To find a crystal with a density of 6.412 g/cm³ (tolerance 0.300 g/cm³) among 16 crystals that contain carbon, we calculated candidates individually with PW91 in SIESTA. The table below lists the known mean atomic mass of each candidate.

\begin{tabular}{lr}
\hline
candidate & mean atomic mass (u) \\
\hline
Ge5C3 (P-43m) & 50 \\
SiC (zinc blende) & 20 \\
TiAlWC (R3m) & 68 \\
HfTiC2 (R-3m) & 63 \\
V2W2CN3 (Pmm2) & 65 \\
Hf2SnC (P6\_3/mmc) & 122 \\
Si2PbC3 (P3m1) & 50 \\
ZrHf2C2N (P-3m1) & 81 \\
TiC2O6 (C222) & 19 \\
SiC (rock salt) & 20 \\
Na4Au2TeC (Amm2) & 78 \\
TiCrCN (Cm) & 31 \\
ZrTaC2 (P4/mmm) & 74 \\
TiNbCN (R3m) & 42 \\
Na4Au2CS (Amm2) & 66 \\
Hf4CN2 (Cmme) & 108 \\
\hline
\end{tabular}

The choice of the next candidate was based on earlier results for crystals that contain carbon, in which a higher mean atomic mass mostly accompanies a higher density. For ZrTaC2, the first candidate, the calculated density is 10.178 g/cm³. With the value above the target, we turned to TiNbCN, whose mean atomic mass is lower at 42 u, giving 6.551 g/cm³. The search among crystals stopped here, with the sought crystal identified after two runs.